The goal is to find, among 12 films with (0001) faces, a crystal with an ionisation energy of 6.588 eV. A deviation of 0.100 eV is accepted. The ionisation energy of each candidate is computed separately with LDA in Quantum ESPRESSO. The geometries used here come from an earlier relaxation with PBEsol. For each candidate, the band gap is already available from earlier calculations. These values are collected in the following table.

<table>
<tr><th>candidate</th><th>crystal structure</th><th>film</th><th>band gap (eV)</th></tr>
<tr><td>SiO2(0001)</td><td>P3_221</td><td>16.3 Å</td><td>3.723</td></tr>
<tr><td>Al2O3(0001)</td><td>R-3c</td><td>6.5 Å</td><td>5.065</td></tr>
<tr><td>Ge(0001)</td><td>P6_3/mmc</td><td>6.6 Å, H-capped</td><td>0.599</td></tr>
<tr><td>Ge3N4(0001)</td><td>P6_3/m</td><td>6.2 Å</td><td>1.202</td></tr>
<tr><td>Ge15Sb2N18(0001)</td><td>–</td><td>8 Å, Sb at the surface</td><td>0.709</td></tr>
<tr><td>MgTi2SnO6(0001)</td><td>–</td><td>9 Å, Sn at the surface</td><td>2.835</td></tr>
<tr><td>MgTiO3(0001)</td><td>–</td><td>9 Å, Mg at the surface</td><td>3.605</td></tr>
<tr><td>YOF(0001)</td><td>R-3m</td><td>12.5 Å</td><td>4.577</td></tr>
<tr><td>Ga2O3(0001)</td><td>R-3c</td><td>9.0 Å</td><td>2.867</td></tr>
<tr><td>Sb(0001)</td><td>R-3m</td><td>3.7 Å</td><td>0.895</td></tr>
<tr><td>Si3N4(0001)</td><td>P6_3/m</td><td>7.3 Å</td><td>1.891</td></tr>
<tr><td>Na3Sb(0001)</td><td>P6_3/mmc</td><td>9.5 Å</td><td>0.529</td></tr>
</table>

Earlier results indicate a rule for films with (0001) faces. Those with a larger band gap mostly show a higher ionisation energy. The search relies on this rule.

The search begins with SiO2(0001), which gives an ionisation energy of 8.648 eV.

The target is lower than this result. A candidate with a smaller band gap is therefore chosen. Ge3N4(0001), at 1.202 eV, gives 6.533 eV.

This is the crystal that was looked for. No further candidates need to be checked.